## Using the biaxial strain in the (100) plane to bring the in-plane stress of Na3BN2 (P2_1/c) to a chosen value

The question was at which biaxial strain in the (100) plane the in-plane stress of Na3BN2 (P2_1/c) would reach -0.72 GPa, within 0.10 GPa, and we answered it with PBEsol calculations in VASP 6.6.1. Only the settings -1.6, -0.8, +0.8 and +1.6 % are admissible for the calculations.

To begin with we ran at -1.6 %, and the result was -1.40 GPa. Since more stretching needs more tensile stress, and our value was too low, we went to -0.8 % next. It came out at -0.68 GPa.

This was close enough to -0.72 GPa, so no further runs were needed. For exactly -0.72 GPa, interpolating between the runs gave a setting of about -0.844 %.